We search 14 crystals of space group Cmc2_1 for a volume per atom of 11.1 Å³ within 0.5 Å³. The volume per atom of each candidate is calculated separately with PBE+U in VASP 6.6.1. The mean atomic mass is available for all candidates and appears in the following table.

```
candidate	mean atomic mass (u)
La3VO6	56.4
EuGdMgP2	79.1
MnIn2O5	45.6
BaEuPbP2	111.7
CaSmCoO4	44.8
CaNdFeO4	43.5
EuNb2Bi2O9	64.3
Li2TiMn3O8	25.3
Fe2GeO5	33.0
Mn3SiSn3O8	45.1
YV3HgO8	43.9
Gd3GaO6	63.7
CaV2Cd2O7	39.9
EuDy3Zn5Si6	75.7
```

For crystals of space group Cmc2_1, earlier results link the mean atomic mass to the volume per atom. Those with a higher mean atomic mass mostly have a larger volume per atom. The search makes use of this trend.

Candidate 1 is EuGdMgP2. Its volume per atom is 24.2 Å³. The result is above the target. A lower mean atomic mass is chosen next: Li2TiMn3O8, with 25.3 u, which gives 10.3 Å³. A linear estimate gives a mean atomic mass of about 28.4 u. Among the remaining candidates, Fe2GeO5 comes closest at 33.0 u. It gives 11.2 Å³. This value is within the tolerance. The search ends with this crystal, after three runs.